The question is at which share of Ge replaced by Si the Debye temperature of Ge3N4 (I-43d) reaches 820.8 K, within 20.0 K. I answer it with r2SCAN calculations in the unnamed plane-wave code. Only the following settings can be run: 0, 16.7, 50, 83.3 and 100 %.

At 83.3 % the result is 968.5 K. That is too high, and one run does not tell me which direction to go, so I tried 50 % next. It gives 813.9 K. That meets the target within tolerance. I ended the search after two runs. Exactly 820.8 K would need about 51.5 %, interpolated between the runs.